The aim is to find the strain along [010] under uniaxial stress at which the uniaxial stress of Ga3InAs3P (Pmm2) reaches -1.237 GPa, within 0.300 GPa. This is determined from PET-OMAD-S calculations in UPET 0.3.1. Only the following settings can be computed: -3, -1.5, +1.5 and +3 %.

The first run, at -3 %, gives -3.019 GPa. The next run uses -1.5 % and gives -1.423 GPa. It was chosen because the value so far is too low and more stretching needs more tensile stress. This is within the tolerance, and the search ends here.